At which strain along [001] under uniaxial stress does the uniaxial stress of ZrHfSe4 (I-4m2) come to 0.81 GPa, within 0.10 GPa? We answer this with PBE calculations in CP2K 2026.2. Only the following settings can be computed: -3, -1.5, +1.5 and +3 %.

First run: at -3 %, the value is -1.24 GPa.

The value so far is too low. We know that more stretching needs more tensile stress. The next setting is therefore -1.5 %. It gives -0.57 GPa.

A straight line through the last two runs reaches the target at about +1.6 %. The nearest available setting is +1.5 %. It gives 0.48 GPa.

The linear estimate from the last two runs is about +2.4 %. We run the nearest setting, +3 %. The result is 0.87 GPa.

This is within the tolerance. The search ends.